The task is to pick from 11 sheets that contain chlorine the one whose electron affinity comes within 0.100 eV of 1.926 eV. Calculations with r2SCAN in VASP are run for one candidate at a time. The crystal structures used here had been relaxed beforehand with another method, PBE+D3(BJ).

From earlier calculations we have the band gap for each candidate. These values are shown below.

\begin{tabular}{lrr}
\hline
candidate & form & band gap (eV) \\
\hline
LiGaCl4 & 3 layers & 3.80 \\
CdCl2 & 4 layers & 4.26 \\
MgCdCl4 & 2 layers & 4.80 \\
ZrNCl & 2 layers & 2.12 \\
AlClO & 3 layers & 6.68 \\
NaBiCl4 & 2 layers & 3.15 \\
MnPbI2Cl2 & 2 layers & 2.90 \\
VClO & 2 layers & 0.15 \\
VCl3 & single layer & 0.56 \\
ZrTiN2Cl2 & 2 layers & 1.36 \\
MgCl2 & 4 layers & 6.55 \\
\hline
\end{tabular}

For sheets that contain chlorine, earlier results indicate that band gap and electron affinity mostly run against each other. A larger band gap tends to mean a smaller value of electron affinity, and we let this steer the search.

1. Beginning with NaBiCl4, we find 4.703 eV.
2. This is too high, so we turn to a crystal with a larger band gap: AlClO, whose band gap is 6.68 eV. It gives 1.564 eV.
3. The straight line through the two latest results meets the target at a band gap of about 6.27 eV. Among the remaining crystals MgCl2, with 6.55 eV, is closest, and its result is 1.889 eV.

This crystal is therefore the one we were looking for.